The task is to find which of 10 crystals that contain platinum has a density of 9.8 g/cm³, to within 0.3 g/cm³. Calculations with PET-OMat-S in UPET give the density of one candidate at a time.

The table below lists the mean atomic mass of each candidate, which is already known.

| candidate | structure | mean atomic mass (u) |
|---|---|---|
| LiPt3B | P6/mmm | 121 |
| Al3Ni3CuPt | P4mm | 64 |
| HfPt2SnS8 | C2/m | 79 |
| GdCdHgPt | F-43m | 166 |
| Zr2PtSnS8 | C2/c | 63 |
| CaZrPt6B | P4mm | 146 |
| Zn4Ni3Pt | R3 | 79 |
| CePt2Si2 | P4/nmm | 117 |
| MnFePt2 | I-4m2 | 125 |
| Cu2PtRh | P4/mmm | 106 |

The search draws on a trend among crystals that contain platinum: in earlier results, those with a higher mean atomic mass mostly show a higher density.

A calculation for Cu2PtRh, the first candidate, yields 13.1 g/cm³. To bring the result down, the next candidate is Zn4Ni3Pt, whose mean atomic mass of 79 u is lower. It gives 10.0 g/cm³. This matches the target of 9.8 g/cm³, and the search stops after two runs.